Among 14 crystals that contain tin, the aim is one with a transverse speed of sound of 4.55 km/s, give or take 0.10 km/s. The transverse speed of sound is calculated with MACE-MPA-0 in MACE 0.3.16 for one candidate after another. For every candidate, the mean nearest-neighbour distance is known from previous calculations:

```
candidate              structure  mean nearest-neighbour distance (Å)
HfSnO3          cubic perovskite                               2.2427
Mg2Zn2Ge3SnO12                R3                               1.9497
Al2GeSnO6                     R3                               1.9565
SnPb3O                     Pm-3m                               2.7457
Mg4TiSnO8                  F-43m                               1.9663
Li2CdSi2Sn                   R3m                               2.6318
SiGe2SnO8                   Imm2                               1.8675
Ti2SnPb3O9                    Cm                               2.0230
MgZn2SnO4                     Pm                               2.0248
LuAuSn              half-Heusler                               2.8752
Ni5Cu4Pd3Sn4                Pmmm                               2.6892
MgZnSnO4                    Pmma                               2.0187
Cd2Sn3O8                    C2/m                               2.1098
HfAg5Sn2                    Pmm2                               2.9744
```

Guided by earlier results for crystals that contain tin, the search relies on the finding that those with a larger mean nearest-neighbour distance mostly show a lower transverse speed of sound. Starting with MgZnSnO4, the calculation gives 3.18 km/s. Since the value is below the target, SiGe2SnO8 follows, its mean nearest-neighbour distance of 1.8675 Å being smaller. It returns 4.57 km/s. That matches the target of 4.55 km/s, so this crystal is the one sought.